For InN (wurtzite), the question is which biaxial strain in the (0001) plane gives a mean nearest-neighbour distance of 2.145 Å, to within 0.001 Å. It is answered with PBEsol calculations in Quantum ESPRESSO. No settings other than -2.25, -1.5, -0.75 and 0 % are available for calculation.

At -2.25 %, the first result is 2.131 Å. Current value: too low. As stretching a crystal usually moves its atoms apart, the search turns to -1.5 %, which returns 2.138 Å. A linear estimate from the last two runs puts the target near -0.75 %. The closest setting available, -0.75 %, gives 2.145 Å. That meets the target of 2.145 Å within the tolerance, and the search stops after three runs.